One candidate at a time, PBEsol calculations in VASP 6.6.1 give the minimum optical phonon frequency of 10 crystals of space group Cm, until one reaches 96 cm⁻¹ within 2 cm⁻¹.

Earlier calculations give the mean nearest-neighbour distance of each candidate, listed below.

```
candidate     mean nearest-neighbour distance (Å)
CaMg2CdSe4                                  2.607
Al2Ga3Sb3As2                                2.521
Sc3AlInN5                                   2.158
AlGa2InSb4                                  2.671
BiSb3Te4Se2                                 2.952
Y2HfGeO7                                    1.908
Al3Ga2P4N                                   2.186
CaMg2CdS4                                   2.483
AlGaSbAs                                    2.509
Ga4InP5                                     2.369
```

In crystals of space group Cm, the minimum optical phonon frequency is mostly lower when the mean nearest-neighbour distance is larger, as earlier results show. The search uses this trend to pick candidates.

First calculated is BiSb3Te4Se2. Its minimum optical phonon frequency comes out as 37 cm⁻¹. The result is too low, so the next candidate has a smaller mean nearest-neighbour distance: Al3Ga2P4N, with 2.186 Å. It gives 91 cm⁻¹. A straight line through the last two results puts the target at a mean nearest-neighbour distance of about 2.115 Å. Of the remaining candidates, Sc3AlInN5 comes nearest, at 2.158 Å, and gives 47 cm⁻¹. Contrary to the rule of thumb, Sc3AlInN5 lies further from the target, which shows that mean nearest-neighbour distance alone does not decide. The search goes on. With the value too low, Y2HfGeO7 follows, with a smaller mean nearest-neighbour distance of 1.908 Å. It yields 95 cm⁻¹. The result is close enough to the target, and the search stops at this crystal.